## Screening of crystals that contain barium for a given formation energy

This search looks for a formation energy of -0.53 eV/atom, within 0.10 eV/atom, among 13 crystals that contain barium. Each candidate is calculated in turn with r2SCAN in GPAW 26.7.0.

The table gives the volume per atom of the candidates, taken from earlier calculations.

| candidate | structure | volume per atom (Å³) |
|---|---|---|
| Ba3SeO2 | P-3m1 | 25.9 |
| BaLiF3 | cubic perovskite | 12.8 |
| Ba3SrCu4O8 | Cm | 16.1 |
| BaSrCu4O4 | I-4m2 | 15.7 |
| BaGa5 | P6/mmm | 22.6 |
| BaNbPO2 | P4/mmm | 17.4 |
| BaSrPb6 | Fm-3m | 32.3 |
| BaRuO3 | P6_3/mmc | 13.3 |
| Ba2SnPbS4 | P2_1 | 30.4 |
| BaGeO3 | cubic perovskite | 12.1 |
| BaTi2PbO6 | P4/mmm | 12.5 |
| Ba2TaFeO6 | P4/mmm | 13.6 |
| Ba2WMoO8 | I-4 | 16.9 |

The choice of candidates follows a trend in earlier results for crystals that contain barium. There, a larger volume per atom mostly comes with a higher formation energy.

Our first candidate, BaNbPO2, yields -2.04 eV/atom. Since the value is below the target, we try Ba2SnPbS4, with a larger volume per atom of 30.4 Å³. This gives -1.54 eV/atom. The result is too low. We therefore pick a crystal with a larger volume per atom: BaSrPb6, at 32.3 Å³. It gives -0.46 eV/atom. BaSrPb6 gives -0.46 eV/atom. This satisfies the target of -0.53 eV/atom.